**Identification of a crystal with a given substitution energy among point defects in crystals that contain zirconium**

It was to be determined which of 11 point defects in crystals that contain zirconium has a substitution energy of 9.72 eV within 0.20 eV. Candidates were calculated one after the other using VASP at the PBE level. The distance to the site's neighbours of each candidate is known from earlier calculations and is listed below.

| candidate | crystal structure | defect | mean distance to neighbours (Å) |
|---|---|---|---|
| ZrTi3O8 | C222 | N-doped, cell of 36 atoms | 2.08 |
| ZrHfMo4 | F-43m | Ti-doped, cell of 24 atoms | 3.16 |
| ZrHfCN | R3m | P-doped, cell of 28 atoms | 2.47 |
| ZrTi2N3 | P-3m1 | Mn-doped, cell of 24 atoms | 2.20 |
| Zr2CN | P4/mmm | S-doped, cell of 32 atoms | 2.50 |
| BaZr2PbO6 | Pmm2 | Sr-doped, cell of 40 atoms | 2.96 |
| Zr3HfO8 | Immm | Pd-doped, cell of 24 atoms | 2.06 |
| ZrCd2 | cubic Laves | Au-doped, cell of 24 atoms | 2.82 |
| ZrTiNi2O6 | R3 | Sb-doped, cell of 40 atoms | 2.25 |
| ZrNi | Cmcm | W-doped, cell of 24 atoms | 2.60 |
| SrZrGa4Pd4 | P4mm | Ag-doped, cell of 30 atoms | 2.69 |

The selection is guided by earlier results for point defects in crystals that contain zirconium, in which a larger distance to the site's neighbours mostly went with a lower substitution energy. The search was started with P-doped ZrHfCN. Its substitution energy was found to be 1.18 eV. Since the last result was too low, a candidate with a smaller distance to the site's neighbours was taken. For Pd-doped Zr3HfO8 (2.06 Å), 9.81 eV was obtained. The target of 9.72 eV is thus met within the tolerance, and the search is concluded after two runs.